## LiZnAs (half-Heusler): tuning the density through the strain along [110] under uniaxial stress

For LiZnAs (half-Heusler), the density depends on the strain along [110] under uniaxial stress. The aim is a density of 4.775 g/cm³, within 0.006 g/cm³. We calculate it with PBEsol in VASP 6.6.1. Calculations are available only at the following settings: -2, -1, 0, +1 and +2 %.

The first run, at 0 %, gives 4.805 g/cm³.

So far the result is too high. It is known that stretching a crystal usually lowers its density. The search therefore moves to +1 %. The value there is 4.776 g/cm³.

The result is close enough to 4.775 g/cm³. The search is complete after two runs.